Locating the strain along [0001] under uniaxial stress at which Mg2TiSiO6 (R3) attains a target volume per atom

The aim is to find the strain along [0001] under uniaxial stress at which the volume per atom of Mg2TiSiO6 (R3) reaches 9.68 Å³, within 0.01 Å³. This is determined by a series of rigid-ion Morse calculations in LAMMPS. Calculations are available only at the following settings: -3.6, -2.4, -1.2 and 0 %.

At 0 %, the initial calculation yields 9.90 Å³. So far the value is too high. It is known that stretching a crystal usually gives it more volume. The search therefore moves to -2.4 %, and the result is 9.75 Å³. A linear estimate from the two latest runs gives approximately -3.5 %. The nearest available setting is -3.6 %, where the result is 9.67 Å³. The result lies within the tolerance, so the search is concluded.